### Locating the strain along [11-20] under uniaxial stress at which InSe (R3m) reaches a target minimum direct gap

Search over strain along [11-20] under uniaxial stress for InSe (R3m). Goal: minimum direct gap 0.175 eV ± 0.010 eV. Each run uses PBE+D3(BJ) in GPAW. Runs are available only at -2, -1, 0, +1 and +2 %.

Run 1 at 0 % yields 0.293 eV.

The result exceeds the target, but one point does not fix the direction. Second run at +1 %: 0.230 eV.

By a linear estimate the target lies at about +1.9 %. The next run is at the nearest available setting, +2 %: 0.170 eV.

This is within tolerance. The search ends.